The task was to set the share of As replaced by Sb so that BAs (zinc blende) had a lattice parameter a of 4.83 Å, within 0.02 Å. Calculations with PBE in VASP answered it. Runs were possible only at 0, 25, 50, 75 and 100 %.

At 100 %, the first run gave 5.28 Å. The first run had used the setting at one end of the range. Its result was too high. Only settings on one side were left. The next was 50 %. It gave 5.05 Å.

From the last two runs, a straight line gave about 2 %. We took 0 %, the closest available. It gave 4.82 Å. That fell within the tolerance. No further run was needed.